## Target mean nearest-neighbour distance of KScHf2O6 (Amm2) and the corresponding pressure

A mean nearest-neighbour distance of 2.0616 Å, within 0.0020 Å, was sought for KScHf2O6 (Amm2) by varying the pressure. All runs were performed with r2SCAN in VASP. The settings available for the runs are limited to 0, 5, 10 and 15 GPa.

The first run, at 15 GPa, gave 2.0531 Å.

Because pressure usually brings the atoms closer together, a value that is too low indicates on which side the next setting should lie. Accordingly, 5 GPa was tried, with a result of 2.0736 Å.

By a linear estimate, the target is reached at about 10.9 GPa. The run at the nearest setting, 10 GPa, yielded 2.0629 Å.

This lies within the tolerance, and the search was ended after three runs.